Which of these 11 crystals of space group R-3m has a shear modulus of 88.78 GPa, within 3.00 GPa? I calculated the shear modulus one candidate at a time with MACE-MPA-0 in MACE.

From earlier calculations, the mean nearest-neighbour distance of each candidate is already known:

```
candidate   mean nearest-neighbour distance (Å)
Al2PN                                    2.2170
Fe2Co4SiPb                               2.3751
Hf2V2WC5                                 2.1714
CaZrP2                                   2.7269
Mg2GaIn3O8                               2.0623
Mg6Sb3As                                 2.7598
Zr3HfS8                                  2.5923
Mg2ScAl3O8                               1.9594
Al2FeCoAs2                               2.4104
Co2Ni3O5                                 2.1279
Nb3Al                                    2.8088
```

Guide for the choice: in earlier results for crystals of space group R-3m, those with a larger mean nearest-neighbour distance mostly have a lower shear modulus. Starting with CaZrP2, the calculated shear modulus is 55.43 GPa. That's too low, so next is a crystal with a smaller mean nearest-neighbour distance: Zr3HfS8, at 2.5923 Å. It gives 58.54 GPa. Too low. Going to a smaller mean nearest-neighbour distance, I picked Fe2Co4SiPb (2.3751 Å), which gives 64.36 GPa. The result is below the target, so the next candidate should have a smaller mean nearest-neighbour distance. Al2PN has 2.2170 Å and comes out at 35.35 GPa. Against the rule of thumb, Al2PN moved away from the target. Mean nearest-neighbour distance is a guide, not the whole story. To bring the value up, Mg2ScAl3O8 is taken next, since its mean nearest-neighbour distance is smaller (1.9594 Å). The result is 88.12 GPa. This crystal fits the target of 88.78 GPa. The search ends here.